The target is a uniaxial stress of 1.228 GPa for CdCN2 (R-3m), within 0.100 GPa. The setting to vary is the strain along [11-20] under uniaxial stress. Each run uses PBEsol in the unnamed plane-wave code. The search is limited to the settings -1.5, -0.75, +0.75 and +1.5 %.

The first run is at −1.5 %. It gives −1.248 GPa. The value so far is too low. We know that more stretching needs more tensile stress. The next setting is therefore +0.75 %. It gives 0.592 GPa. A linear estimate puts the target at about +1.53 %. The closest setting we can use is +1.5 %. This yields 1.163 GPa. The run at +1.5 % gives 1.163 GPa, which meets the target. In total, three runs were made.